Ba2SrO3 (Cmcm): adjusting the pressure to set the change in volume per atom

The task is to find the pressure that gives Ba2SrO3 (Cmcm) a change in volume per atom of −5.2 % within 0.2 %. Each run is an r2SCAN calculation in the unnamed plane-wave code. The set of possible settings is fixed: 1.5, 3, 4.5 and 6 GPa.

A first calculation at 3 GPa returns −3.5 %. The result lies above the target, so a second point is needed to find the direction. At 4.5 GPa the value is −5.1 %. At 4.5 GPa the result is −5.1 %, so the target is met after two runs.